### Finding the pressure that gives LaIr3Si2 (P6/mmm) a chosen lattice parameter a

This section asks what pressure brings the lattice parameter a of LaIr3Si2 (P6/mmm) to 5.5411 Å. A tolerance of 0.0030 Å applies, and the calculations use PBEsol in VASP. Calculations are available only at 0, 2.5, 5 and 7.5 GPa.

At 0 GPa, the first calculation gives 5.5874 Å.
The value so far is too high. It is known that pressure usually shortens the lattice parameters. The next run therefore uses 5 GPa, which gives 5.5424 Å.
This meets the target of 5.5411 Å within the tolerance. Two runs were needed in total.